**Search among crystals of space group I4/mmm for a specified effective electron mass**

A crystal with an effective electron mass of 0.35 mₑ, within a tolerance of 0.02 mₑ, is sought among 11 crystals of space group I4/mmm. Calculations are performed one crystal at a time, with PBEsol in Quantum ESPRESSO.

The following values of band gap were taken from earlier calculations on the candidates.

| candidate | band gap (eV) |
|---|---|
| Ba3Sc2O6 | 2.01 |
| K2SrNb2O7 | 1.49 |
| Mg3Cd2O5 | 0.79 |
| Ta2PbBi2O9 | 1.91 |
| RbCuO | 1.14 |
| Ca2PbO4 | 1.50 |
| Ca4P2O | 1.15 |
| Sr3Al2O6 | 2.08 |
| Li4I2O | 4.19 |
| NaLi4F5 | 7.85 |
| Rb3Ca2Cl7 | 4.91 |

Among crystals of space group I4/mmm, a larger band gap has mostly been found together with a larger effective electron mass in earlier results, and the search is guided accordingly.

Ta2PbBi2O9 was calculated first and yielded 0.46 mₑ. Since the value was above the target, Mg3Cd2O5 was tried next, with a smaller band gap of 0.79 eV. The result was 0.23 mₑ. A straight line through the last two results put the target at a band gap of about 1.37 eV. Of the remaining candidates, K2SrNb2O7 came nearest (1.49 eV) and gave 0.42 mₑ. A linear estimate from the last two points places the target near a band gap of 1.23 eV. The closest remaining candidate is Ca4P2O, at 1.15 eV, which yielded 0.28 mₑ. The search was ended without a match. On the basis of the results so far and the rule that guided the search, the wanted crystal is expected to have a band gap between 1.15 eV and 1.49 eV, but none of the untried candidates falls in that range. The closest result was obtained for Ca4P2O, at 0.28 mₑ.